Question: at which pressure does the volume per atom of TaAs (I4_1md) reach 17.13 Å³, within 0.04 Å³? Answered with r2SCAN calculations in the unnamed plane-wave code. Only the settings 0, 0.9, 2.1, 4.5, 9, 15 and 22.5 GPa are open for runs.

Run 1 at 0 GPa yields 17.34 Å³.

The value so far is too high. Since pressure lowers the volume per atom, the next setting is 2.1 GPa, which gives 17.15 Å³. Result at 2.1 GPa: 17.15 Å³, which meets the target.